Here we search for the biaxial strain in its plane that gives MoS2 (single layer) a work function of 5.772 eV, with a tolerance of 0.007 eV, by running PBEsol calculations in Quantum ESPRESSO. Runs are available at -1, -0.5, 0, +0.5 and +1 % and at no other settings.

Our starting point is 0 %, which gives 5.741 eV. We are below the target, so we need a second point to see the trend. At -1 % we get 5.666 eV.

From a linear estimate through the last two runs we get about +0.41 %, so we run at the nearest available setting, +0.5 %. It gives 5.770 eV. That result is close enough to 5.772 eV, and we can stop.